At which pressure does the band gap of BaCaTi2O6 (P4/mmm) reach 2.30 eV, within 0.01 eV? Calculations with r2SCAN in VASP should answer this. Calculations can be done at 0, 4, 8 and 12 GPa and at no other setting.

At 0 GPa, the result is 2.25 eV. Too low on the first run, at the edge of the range. Only one direction is left to search. With 4 GPa, the result is 2.30 eV. This meets the target, and we stop.